At which thickness of a film with (100) faces does the mean nearest-neighbour distance of VO2 (P4_2/mnm) reach 1.8539 Å, within 0.0010 Å? This question is answered by calculations with PBE in the unnamed code. Runs are available at 6.9, 9.2, 11.5 and 13.7 Å and at no other settings.

A first calculation is made at 6.9 Å. The result is 1.8376 Å. An extreme setting was tried first. Its result falls short of the target, which leaves settings on one side only. Next: 9.2 Å, with 1.8378 Å. Since the previous step did not go far enough, the search continues at 11.5 Å, with the result 1.8542 Å. With this value the target of 1.8539 Å is met within the tolerance, and the search is finished.